Finding the biaxial strain in the (001) plane that gives BaSrTi2O6 (P4/mmm) a chosen strain normal to the plane

For BaSrTi2O6 (P4/mmm), which biaxial strain in the (001) plane gives a strain normal to the plane of 0.7 %, within 0.2 %? We answer this with calculations in LAMMPS 22 Jul 2025, using rigid-ion Morse. Only the settings -1.5, -0.75, +0.75 and +1.5 % are available for calculation.

We begin at +1.5 %, which gives −1.5 %. The current value is too low. It is known that a crystal that is stretched in a plane usually gets thinner across it, so the appropriate next step is +0.75 %, for which the value is −0.8 %. The last two points, joined by a straight line, reach the target at about −0.86 %. The closest available setting, −0.75 %, gives 0.8 %. The result falls within the tolerance, so no further runs are needed. In all, three runs were made.